Matching a desired refractive index among crystals that contain titanium

Among 13 crystals that contain titanium, the search looks for one whose refractive index comes to 2.771, give or take 0.030, calculating candidates one by one with PBEsol in VASP.

Previous calculations supply the starting point here, namely the minimum direct gap of each candidate:

| candidate | structure | minimum direct gap (eV) |
|---|---|---|
| Hf3TiO8 | I-42m | 3.51 |
| BaTi2SnO6 | Imm2 | 1.91 |
| Zr3TiO8 | I-42m | 3.48 |
| Hf3TiO8 | P-43m | 3.47 |
| Na2TiCl6 | Fm-3m | 1.93 |
| NaTiCuN2 | P-4m2 | 1.40 |
| TiSi3C4 | Amm2 | 1.61 |
| Ca2TiSnO6 | I4/m | 3.15 |
| Y2Ti2O7 | C2/m | 3.94 |
| TiGeO3 | P4mm | 2.59 |
| KLaTiO4 | P4/nmm | 2.54 |
| BaTiSO2 | Pmm2 | 1.43 |
| HfTiSn2O6 | I4mm | 2.13 |

Earlier results for crystals that contain titanium offer a useful guide: among them, a larger minimum direct gap mostly goes with a lower refractive index. That pattern shapes the choice of which candidate to try.

The search starts with Na2TiCl6, which gives 1.964. The value lies below the target. A smaller minimum direct gap is needed, and NaTiCuN2, with 1.40 eV, gives 2.772. That is within the tolerance, so this crystal is the one the search was looking for, found after two runs.